### Search over biaxial strain in the (10-10) plane for a specified band gap of AlAs (wurtzite)

We require the biaxial strain in the (10-10) plane that brings the band gap of AlAs (wurtzite) to 2.22 eV (tolerance 0.02 eV). Runs were made with GPAW at the HSE06@PBE level. Structural relaxation was carried out separately, with PBEsol, prior to these calculations. Only the settings 0, +1.2, +2.4 and +3.6 % are available for calculation.

The first run, at +3.6 %, gives 1.91 eV.

Because the first setting was at the edge of the range and its value was too low, the remaining settings all lie in one direction. +1.2 % follows and returns 2.22 eV. That lies within tolerance, and no further runs are needed.